**Finding the biaxial strain in the (001) plane that gives AlGaIn2O6 (Cm) the wanted in-plane stress**

Using PBEsol in VASP 6.6.1, I search for the biaxial strain in the (001) plane at which the in-plane stress of AlGaIn2O6 (Cm) equals 2.4 GPa, within 0.4 GPa. The settings at which I am able to carry out runs are -2, -1, +1 and +2 %.

The first run, at −2 %, gives −4.7 GPa. My result is too low at this point. Since more stretching needs more tensile stress, the next setting should be +1 %. It gives 2.2 GPa. With this I have reached 2.4 GPa within the tolerance, after two runs in all.